### Finding the strain along the line at right angles to a shortest lattice vector under uniaxial stress that gives Mo2Se3S (single layer) a set band gap

The task was to find the strain along the line at right angles to a shortest lattice vector under uniaxial stress that brought the band gap of Mo2Se3S (single layer) to 1.75 eV, within 0.01 eV. Calculations were done with r2SCAN in VASP 6.6.1. The geometries used here came from an earlier relaxation with PBEsol. The search was limited to the settings for which runs were possible, namely -1, 0, +1 and +2 %.

The first run, at +2 %, gave 1.64 eV. With the first run at one end of the range and its value too low, the remaining settings all lay on one side. We ran +1 % next and obtained 1.68 eV. Following a straight line through the previous two runs to about -0.8 %, we ran at the nearest setting, -1 %, and obtained 1.75 eV. This met the target of 1.75 eV within the tolerance after three runs in total.